At which strain along [0001] under uniaxial stress does HfTaVC3 (P-3m1) have a uniaxial stress of −3.0 GPa, to within 0.6 GPa? We address this with PET-OMat-S calculations in UPET 0.3.1. Runs were possible only at the settings -1.6, -0.8, +0.8 and +1.6 %.

We begin at +1.6 %. The result is 6.3 GPa. The value obtained so far is too high. Since more stretching needs more tensile stress, the search moves to −0.8 %. This run gives −3.3 GPa. The tolerance is met, and the search stops after two runs. An interpolation between the runs places an exact value of −3.0 GPa near −0.725 %.